## Matching a target density of states near the Fermi level among crystals of space group R3m

The density of states near the Fermi level of 10 crystals of space group R3m is not yet known. One with 0.26 states/eV per atom, within 0.02 states/eV per atom, is wanted. They are calculated one at a time with PBEsol in VASP 6.6.1. The structures were relaxed with LDA before these calculations. Known beforehand is the mean atomic mass of every candidate:

```
candidate	mean atomic mass (u)
Ge3C	57
Ge3Sn	84
ZrWSiN	79
Co2Ni2Cu	60
Al4GeC2	29
ZrVSiN	46
Hg2TeS	140
AlInSbN	69
In2SiS	72
In2GeS	84
```

Earlier results on crystals of space group R3m give a trend. Where the mean atomic mass is higher, the density of states near the Fermi level is mostly lower. The choice of candidate follows it.

First comes In2SiS, with a density of states near the Fermi level of 0.18 states/eV per atom. That is too low. The next candidate has a lower mean atomic mass. It is AlInSbN, at 69 u, and it gives 0.25 states/eV per atom. This is the crystal sought. The search took two runs.